The question in this section is which of 15 crystals that contain yttrium has an effective hole mass of 4.003 mₑ, to within 0.200 mₑ. The effective hole mass was calculated one candidate at a time with LDA in CP2K 2026.2. For each of the candidates, the band gap is known from previous calculations. These values are given below.

| candidate | band gap (eV) |
|---|---|
| Y2SnPbO6 (R-3) | 3.1 |
| YAlN2 (P-6m2) | 0.6 |
| KYTe2 (R-3m) | 1.0 |
| Y2VPO8 (I-4m2) | 3.0 |
| KYMgN2 (P-4m2) | 1.1 |
| YGeSb3Te7 (P3m1) | 0.3 |
| YAl3In2N6 (Cm) | 1.6 |
| Y2InN3 (Pmmm) | 0.5 |
| Y2AlN3 (Immm) | 0.5 |
| Y2ScInN4 (P2/m) | 0.6 |
| Y4AsClO4 (P2/m) | 0.7 |
| YTi2AgO6 (I-42m) | 1.3 |
| LaYAl2O6 (R32) | 4.6 |
| NaY2FeO6 (R-3) | 0.8 |
| YAlIn2N4 (Ama2) | 0.8 |

Among crystals that contain yttrium, previous results show that the effective hole mass is mostly larger where the band gap is larger, so the choice was guided by the band gap. The first candidate is YTi2AgO6, and its effective hole mass comes out as 1.774 mₑ. The result falls short of the target, so Y2SnPbO6 was chosen for its larger band gap (3.1 eV). It gives 4.338 mₑ. The last two results give a linear estimate of about 2.9 eV for the band gap. Among those left, Y2VPO8 comes nearest at 3.0 eV, and its result is 4.032 mₑ. Since this is within the tolerance, the search ended here with the crystal that was being looked for, having needed three runs.